The task is to find, among 14 crystals that contain yttrium, a crystal whose formation energy lies within 0.1000 eV/atom of -2.3037 eV/atom. Candidates are calculated one after the other with PBE in VASP. Values of the mean nearest-neighbour distance for all candidates come from earlier calculations and are shown here.

| candidate | structure | mean nearest-neighbour distance (Å) |
|---|---|---|
| YAlB2N4 | Pm | 1.63 |
| Y6SnPb | P4/mmm | 3.41 |
| LaYFe2O6 | R32 | 2.04 |
| YSc2Al2N5 | Immm | 2.15 |
| LaY3B4O12 | R32 | 1.57 |
| Y3Ag3Si2Pb | P-6 | 2.83 |
| YGa3B4O12 | R32 | 1.52 |
| LaYScAlO6 | R3 | 2.03 |
| Y2GaH9 | P-3m1 | 1.90 |
| Y2ScInN4 | R-3m | 2.37 |
| YMg2PO6 | Cc | 1.82 |
| Y3Ga2N5 | R-3m | 2.32 |
| YAlNi4 | P-6m2 | 2.50 |
| BaCaYNbO6 | F-43m | 2.21 |

Since earlier results for crystals that contain yttrium show a larger mean nearest-neighbour distance mostly going with a higher formation energy, the mean nearest-neighbour distance is used to guide the choice.

1. YAlNi4 is calculated first. Its formation energy is -0.4677 eV/atom.
2. The result lies above the target. The next candidate therefore has a smaller mean nearest-neighbour distance: YAlB2N4, at 1.63 Å, which gives -0.9035 eV/atom.
3. With the value too high, a candidate with a smaller mean nearest-neighbour distance follows. YGa3B4O12, whose mean nearest-neighbour distance is 1.52 Å, gives -2.3696 eV/atom.

YGa3B4O12 meets the target with -2.3696 eV/atom, after three runs.